# Which of the crystals of space group R3 has the wanted minimum direct gap

Which of 12 crystals of space group R3 has a minimum direct gap of 7.380 eV, within 0.200 eV? We answer this by calculating the minimum direct gap with PBE0@PBE in GPAW, one candidate after the other. We did not relax the structures with the same method: that step was done with PBEsol.

Each candidate's mean atomic mass is known in advance. The values are:

```
candidate	mean atomic mass (u)
KLiTaNbS6	51.23
HfZn2PbO6	61.24
KLiTaNbO6	41.59
NaLiTa2O6	48.78
Li2ZrMoO6	29.70
Li7TaO6	23.25
Hf3Sn3N8	71.69
Li2TaNbO6	38.37
Al3GaO6	24.67
LuAlGa2O6	43.74
MgHf2CdO6	58.97
KLiTaNbSe6	79.37
```

Among crystals of space group R3, a higher mean atomic mass has mostly gone with a smaller minimum direct gap in earlier results, and the search uses this to choose the next candidate. First up is KLiTaNbO6, with a result of 5.196 eV. The target lies above this result, so the search continues with Li7TaO6, which has a lower mean atomic mass of 23.25 u. It yields 7.369 eV. That settles it after two runs: this crystal is the one we were looking for.